Goal: find the strain along [100] under uniaxial stress at which the mean nearest-neighbour distance of NdClO (P4/nmm) reaches 2.549 Å, within 0.001 Å. We run PBEsol calculations in VASP 6.6.1. The only settings we can calculate are 0, +0.5, +1 and +1.5 %.

At 0 % the calculation returns 2.553 Å. At the extreme setting tried first, the value is too high, so only one direction is open. The next run takes +0.5 % and returns 2.549 Å. This meets the target of 2.549 Å, so no further runs are needed.